This search looks for the biaxial strain in the (001) plane at which GaAs (zinc blende) reaches a density of 5.39 g/cm³, within 0.01 g/cm³. I ran the calculations with Tersoff in LAMMPS 22 Jul 2025. The available settings are limited to -3, -2, -1 and 0 %, and I have no runs at any other value.

The first run, at -3 %, gave 5.52 g/cm³. The last value was too high. Because stretching a crystal usually lowers its density, I chose -1 % for the next run, and it gave 5.39 g/cm³. The result lies within the tolerance of the target, so no further runs are needed.